Screening crystals of two elements for a target minimum direct gap

Which of 13 crystals of two elements reaches a minimum direct gap of 5.476 eV, within 0.200 eV? Candidates are calculated one after another with PBE in Quantum ESPRESSO. Known mean atomic mass for all candidates is listed below.

```
candidate         mean atomic mass (u)
B2Te5 (I4/m)                        94
CO2 (Cc)                            15
MgF2 (Imma)                         21
SiO2 (P2_1)                         20
MgS2 (R-3m)                         29
KI (rock salt)                      83
Sn3N4 (I-43d)                       59
Nb2O5 (Cmmm)                        38
SiC3 (P6_3mc)                       16
TiO2 (Cmc2_1)                       27
Co3O4 (Fd-3m)                       34
InCl (CsCl type)                    75
Rh2O3 (R-3c)                        51
```

Among crystals of two elements, a higher mean atomic mass has mostly gone with a smaller minimum direct gap in earlier results. The search uses this to choose candidates.

MgS2 is calculated first and gives 1.018 eV. To raise the value, CO2 (mean atomic mass 15 u, so lower) is tried: 7.252 eV. Estimating linearly, the target corresponds to a mean atomic mass of about 19 u. SiO2, at 20 u, is run next and gives 5.494 eV. The result lies within the tolerance, so the search stops at this crystal.